Finding the strain along [110] under uniaxial stress at which the mean nearest-neighbour distance of SrNbO3 (cubic perovskite) is 2.1996 Å, within 0.0006 Å, took several PBE calculations in the unnamed plane-wave code, which I describe below. Runs are possible only at -1.5, -1, -0.5 and 0 %, so that is the set of settings to choose from.

At −0.5 %, the first calculation came out at 2.1953 Å. Since the value was too low and stretching a crystal usually moves its atoms apart, the sensible next step was 0 %. It gave 2.1993 Å. Since this lies within the tolerance, the search was complete after two runs.